At which strain along [100] under uniaxial stress does the uniaxial stress of ZrHf2TiO8 (P-42m) come to −2.303 GPa, within 0.400 GPa? Calculations with PBE in VASP answer this. At present, the runs are limited to -1.6, -0.8, +0.8 and +1.6 %.

A first calculation at +1.6 % yields 3.825 GPa. It is known that more stretching needs more tensile stress. With the current value too high, the next setting is −0.8 %, and it gives −2.417 GPa. Since this lies within the tolerance of the target, no further runs are needed.